Using PET-OMat-S in UPET, we go through 9 crystals of space group Imm2 one at a time, looking for a transverse speed of sound of 2.0 km/s within 0.1 km/s.

Here are the candidates with their known mean atomic mass:

| candidate | mean atomic mass (u) |
|---|---|
| GeSn3C2 | 75.46 |
| Al3Sb2P | 59.24 |
| Si7Ge3Sn4 | 63.52 |
| B7As2P3N2 | 24.75 |
| Ni2PdPt2 | 122.79 |
| Ga2InAs2P | 72.51 |
| NiPtMo | 116.57 |
| Eu2MnCrBi4 | 155.85 |
| Hf2NbCN2 | 81.65 |

Earlier results for crystals of space group Imm2 show that those with a higher mean atomic mass mostly have a lower transverse speed of sound. We use this to guide the choice. The first candidate, GeSn3C2, comes out at 2.7 km/s. The value is too high. Going to a higher mean atomic mass, the next candidate is NiPtMo at 116.57 u, giving 2.7 km/s. Above the target, so we choose Eu2MnCrBi4, whose mean atomic mass of 155.85 u is higher, and obtain 1.6 km/s. Since the result is below the target, we pick Ni2PdPt2, with a lower mean atomic mass of 122.79 u. Result: 2.0 km/s. Close enough to 2.0 km/s. This crystal is the one we were after.